Which biaxial strain in the (0001) plane brings the density of Hf3TeSe3S2 (P3m1) to 7.133 g/cm³, within 0.020 g/cm³, can be answered with r2SCAN+D3(BJ) calculations in VASP, and that is what was done here. The choice is restricted to -1.2, 0, +1.2 and +2.4 %, since those are the only settings at which runs can be made.

The first run, at +2.4 %, gives 6.880 g/cm³. Because stretching a crystal usually lowers its density, a result that is too low points toward 0 %. Running that setting gives 7.129 g/cm³. The result is within the tolerance, which ends the search after two runs.